## Control of minimum direct gap in BaTiO3 (P4mm) by strain along [001] under uniaxial stress

This study identifies, by calculation, the strain along [001] under uniaxial stress required for the minimum direct gap of BaTiO3 (P4mm) to equal 2.125 eV within 0.020 eV. All runs use PBEsol as implemented in GPAW. Runs are available exclusively at -3, -2, -1 and 0 %, and no intermediate settings were examined.

The search begins at 0 %, where the value is 2.175 eV. The starting setting lay at the end of the available range and produced a value that was too high. Only settings on one side are thus admissible, and -1 %, tested next, gives 2.098 eV. The target of 2.125 eV is bracketed by the neighbouring settings -1 % and 0 %, but both results lie outside the tolerance. The best available setting is -1 %, which gives 2.098 eV, and a straight-line interpolation puts the target at approximately -0.6 %.